Choosing the pressure that gives Sc2Al3B3N8 (Pm) a wanted mean nearest-neighbour distance

The question is at which pressure the mean nearest-neighbour distance of Sc2Al3B3N8 (Pm) reaches 1.7200 Å, within 0.0010 Å. Calculations with MACE-MPA-0 in MACE 0.3.16 answer it. The only settings that can be computed are 0, 2, 4 and 8 GPa.

The first setting tried is 0 GPa. The calculation gives 1.7227 Å.

The last value was too high. It is known that pressure usually brings the atoms closer together. We therefore try 2 GPa. With this setting the result is 1.7176 Å.

No available setting meets the target. The results for 0 GPa and 2 GPa lie on either side of 1.7200 Å. Both miss the tolerance. The closest is 2 GPa, which gives 1.7176 Å. Straight-line interpolation puts the target at about 1.1 GPa.